We want the biaxial strain in the (111) plane at which ZnS (zinc blende) has a minimum direct gap of 2.085 eV. A deviation of up to 0.007 eV is acceptable. The calculations use PBE in Elk. The geometries come from an earlier relaxation with r2SCAN. Runs are available only at -1, -0.5, 0, +0.5 and +1 %.

The search starts at −0.5 %, which gives 2.162 eV. The value lies above the target. One point does not fix the direction. So we try −1 % next, which gives 2.173 eV. The value moved away from the target. We switch to the other side, at +0.5 %, which gives 2.088 eV. That result is close enough to the target of 2.085 eV. The search stops here.

All runs so far are collected below in the order in which they were carried out.

| strain (%) | minimum direct gap (eV) |
|---|---|
| −0.5 | 2.162 |
| −1 | 2.173 |
| 0.5 | 2.088 |